A crystal with a maximum zone-centre phonon frequency without LO shift of 711 cm⁻¹, to within 4 cm⁻¹, is to be found among 11 crystals of space group P-31m that contain oxygen. Each candidate is calculated in turn with PBEsol in Quantum ESPRESSO 7.5. Earlier calculations provide the volume per atom of every candidate. The values are shown below.

| candidate | volume per atom (Å³) |
|---|---|
| CdAs2O6 | 11.3 |
| CaTa2O6 | 13.2 |
| PbSb2O6 | 14.7 |
| HgAs2O6 | 11.7 |
| SrSb2O6 | 14.6 |
| BaSb2O6 | 15.9 |
| CaSb2O6 | 13.5 |
| SnSb2O6 | 14.3 |
| SrBi2O6 | 16.0 |
| LiGaPb2O6 | 11.8 |
| GeSb2O6 | 13.2 |

Among crystals of space group P-31m that contain oxygen, a larger volume per atom has mostly been found together with a lower maximum zone-centre phonon frequency without LO shift in earlier results, and the selection was guided accordingly.

For the first candidate, BaSb2O6, a value of 634 cm⁻¹ is found.

Since the value is too low, a candidate with a smaller volume per atom is chosen. CaSb2O6 (13.5 Å³) gives 638 cm⁻¹.

With the result too low, CdAs2O6 is taken next, as its volume per atom of 11.3 Å³ is smaller. It gives 720 cm⁻¹.

The straight line through the two latest results indicates a volume per atom of about 11.5 Å³. Among those left, HgAs2O6, at 11.7 Å³, is nearest. It yields 699 cm⁻¹.

The search is concluded without a match. From the results obtained and the rule used to guide the search, the wanted crystal is expected to have a volume per atom between 11.3 Å³ and 11.7 Å³, but none of the untried candidates falls within this interval. The closest value found was that of CdAs2O6, 720 cm⁻¹.